## Looking through crystals that contain aluminium for a given formation energy

Which of 9 crystals that contain aluminium has a formation energy of -0.58 eV/atom, within 0.02 eV/atom? To find out, the formation energy is calculated with LDA in VASP for one candidate at a time. The table below gives the mean atomic mass of each candidate, which is known beforehand.

| candidate | mean atomic mass (u) |
|---|---|
| Al2In3BAs6 (Cm) | 71.56 |
| AlCu6Ir (R-3m) | 75.06 |
| Al5Ni2 (R-3m) | 36.04 |
| TiAl2Ni (P4/mmm) | 40.13 |
| Mg3Al2Cd2 (Cm) | 50.24 |
| GaAlAs2 (Cm) | 61.64 |
| Al4SbAs2P (R3m) | 51.31 |
| ZnAl2Se2S2 (Cmm2) | 48.77 |
| AlGa2InSb4 (Ima2) | 96.04 |

We know from earlier results that, within crystals that contain aluminium, a higher mean atomic mass usually comes with a higher formation energy, and we let this guide the choice.

The search opens with Al4SbAs2P, which gives -0.37 eV/atom. This is too high, so the next candidate should have a lower mean atomic mass. We take TiAl2Ni, with a mean atomic mass of 40.13 u, and obtain -0.59 eV/atom. This crystal therefore meets the target of -0.58 eV/atom within the tolerance, and the search ends after two runs.